Using the unnamed code with PBEsol, I determine at which uniaxial strain along x the pressure of Zn (hcp) is 3.5 GPa, to within 0.3 GPa. The protocol allows runs at -3, -2, -1.5, -1, -0.5, +0.5, +1, +1.5, +2, +2.5 and +3 % and at no other settings.

At −1 %, the first calculation yields 1.1 GPa. The result so far is too low. Since stretching a crystal lowers the pressure in it, I move to −1.5 %, which gives 1.7 GPa. From a straight line through the last two results, I expect the target near −3.00 %. At −3 %, the nearest setting I can use, the result is 3.6 GPa. The result lies within the tolerance. I end the search after three runs.